The aim was to find, among 15 crystals of space group Pmma, a crystal whose mean nearest-neighbour distance is 2.1420 Å to within 0.0400 Å. Each candidate was calculated separately using PET-MAD-S 1.6 in UPET. The mean atomic mass is already known for all candidates:

| candidate | mean atomic mass (u) |
|---|---|
| ZrTaV4 | 79.32 |
| CuAuSn2 | 124.48 |
| TiNbSi4 | 42.19 |
| HfTiSiGe | 81.77 |
| VMoC2 | 42.73 |
| CdAu | 154.69 |
| TiPt | 121.47 |
| WMo3 | 117.92 |
| TiWO4 | 49.28 |
| ZrTiO4 | 33.85 |
| VWB4 | 46.34 |
| NbWCN | 75.69 |
| Na2Mg2SbAs | 48.55 |
| NbWPC | 79.93 |
| TiGeO4 | 30.75 |

Among crystals of space group Pmma, a higher mean atomic mass has generally gone together with a larger mean nearest-neighbour distance in earlier results. The selection here is guided accordingly. The calculation for TiWO4, the first candidate, gives 1.9293 Å. Since the result is below the target, I chose a crystal with a higher mean atomic mass, namely ZrTaV4 (79.32 u), which gave 2.6552 Å. Since the result is above the target, I chose a crystal with a lower mean atomic mass, namely NbWCN (75.69 u), which gave 2.1751 Å. With this result, the crystal sought has been found, after three runs.